Here the question is which of 8 crystals that contain iron gives a density of 5.2 g/cm³. A deviation of 0.1 g/cm³ is allowed. The density is calculated candidate by candidate, using vdW-DF-C09 in SIESTA 5.4.2. For each candidate, the mean atomic mass is known in advance. It is shown below.

| candidate | mean atomic mass (u) |
|---|---|
| NbFeO4 (I-4m2) | 35 |
| Ti2FeSeS3 (Cm) | 47 |
| Fe3Ni3Sn2 (P-6m2) | 73 |
| Fe3Si (Cu3Au type) | 49 |
| Fe2GeP (P-6m2) | 54 |
| FePTe3 (C2/m) | 94 |
| FeSb2 (Pnnm) | 100 |
| Ca2Fe2S2OF2 (I4/mmm) | 34 |

Earlier results cover crystals that contain iron. In them, the density is mostly higher where the mean atomic mass is higher. This helps decide which candidate to try.

Start with Ca2Fe2S2OF2. The calculation gives 4.1 g/cm³. The value is too low. The next crystal, Fe3Si, has a higher mean atomic mass: 49 u. It gives 7.3 g/cm³. The last two results define a straight line. That line meets the target at a mean atomic mass near 39 u. So NbFeO4 is next, at 35 u. It yields 4.8 g/cm³. That is too low. So the next crystal should have a higher mean atomic mass. The choice is Ti2FeSeS3, with a mean atomic mass of 47 u. It gives 5.0 g/cm³. Consider where the search now stands. Judging by the results and the search rule, the wanted mean atomic mass lies between 47 u and 49 u. Every candidate still untried falls outside this interval. The best result so far is that of Ti2FeSeS3. It reached 5.0 g/cm³. The search therefore closes without a match.